Using MACE-MPA-0+D3(BJ) in MACE 0.3.16, we will calculate the Young's modulus of 9 crystals of four elements one by one until we find one at 54.55 GPa, allowing a deviation of 7.00 GPa.

Before we start, let's look at the formation energy of each candidate, as found in earlier calculations.

| candidate | structure | formation energy (eV/atom) |
|---|---|---|
| Zn2Be3Cd2Te7 | R3m | -0.2663 |
| LaTi2AgO6 | P4/mmm | -2.9305 |
| Y2Sc9GaN12 | C2/m | -1.8614 |
| AlGa5In2O12 | P1 | -2.1337 |
| CaY4CdSe8 | F-43m | -1.7166 |
| CaAl2Ga2O7 | P-1 | -2.7767 |
| Al2GaAsP2 | Imm2 | -0.4804 |
| Sr2ZrTiO6 | Amm2 | -3.3925 |
| Ga4TeSe2S | Cm | -0.5469 |

Since earlier results for crystals of four elements show that a higher formation energy mostly comes with a lower Young's modulus, the formation energy gives us a hint about where to look.

The first candidate is AlGa5In2O12, and its Young's modulus comes out as 161.69 GPa. Because the result is too high, we choose Ga4TeSe2S, whose formation energy of -0.5469 eV/atom is higher. Its result is 48.63 GPa. That value is close enough to the target of 54.55 GPa, and this crystal is the one the search was after. It took two runs.